Among 11 crystals that contain cobalt, a crystal with a density of 8.89 g/cm³, within 0.08 g/cm³, is sought. Calculations with SevenNet-l3i5 in SevenNet are carried out for one candidate after another. The candidates are listed below together with their known mean atomic mass.

```
candidate,structure,mean atomic mass (u)
Co6Si5Ge,Pmm2,47.2
Fe3Co5,Amm2,57.8
Mn2CoNi,P4/mmm,56.9
HfNbCo4Mo2Si4,Pm,67.6
MnCoNiSn,F-43m,72.8
CoNi2Cu2,R3m,60.7
Al4CoNi2Cu,Pmmm,43.5
MnAlCo2,Heusler,49.9
Cr2GaCo,Heusler,58.2
ZnCoTe2,P-3m1,94.9
CoNiPt6,P4/mmm,161.0
```

For crystals that contain cobalt, earlier results indicate that the mean atomic mass and the density mostly rise together. Candidates were therefore chosen on this basis.

For the first candidate, Al4CoNi2Cu, a value of 5.90 g/cm³ is found. With the result too low, HfNbCo4Mo2Si4 is taken next, as its mean atomic mass of 67.6 u is higher. It gives 8.48 g/cm³. A straight line through the last two results puts the target at a mean atomic mass of about 71.4 u. Of the remaining candidates, MnCoNiSn comes closest (72.8 u), and it gives 8.84 g/cm³. The target of 8.89 g/cm³ is matched within the tolerance by this crystal, and the search was closed after three runs.